## The biaxial strain in the (0001) plane at which Al2AsP (P3m1) reaches the band gap I was after

At which biaxial strain in the (0001) plane does the band gap of Al2AsP (P3m1) come to 2.942 eV, within 0.007 eV? I tried to answer this with GLLB-SC calculations in GPAW. The atomic positions and cells had been relaxed with PBE before I ran these calculations. The settings available to me were limited to 0, +1, +2 and +3 %.

The first calculation, at 0 %, comes out at 2.963 eV.

At the edge of the available range, the first setting gives a value above the target. The search is thus restricted to one side. Setting +1 % is tried next and yields 2.959 eV.

The direction was right, the distance too short. At +3 %, further on, I get 2.694 eV.

+1 % and +3 % lie on either side of the target, so +2 % is the natural next step. It gives 2.942 eV.

That result lies within the tolerance, so four runs were all it took.